Share of Hg replaced by Mg required for a target lattice parameter a in HgTe (zinc blende)

The aim is to find the share of Hg replaced by Mg at which HgTe (zinc blende) has a lattice parameter a of 6.543 Å, to within 0.006 Å. Calculations were performed with r2SCAN using VASP 6.6.1. Results exist for the settings 0, 25, 50, 75 and 100 % only. Intermediate settings were not computed.

The first run, at 75 %, gives 6.489 Å. Being too low, the result calls for a second run. With no direction known from one run, 50 % is chosen, giving 6.517 Å. On a straight line through the last two results, the target lies at approximately 27 %. At 25 %, the closest available setting, the value is 6.547 Å. The search therefore ends, having required three runs in total.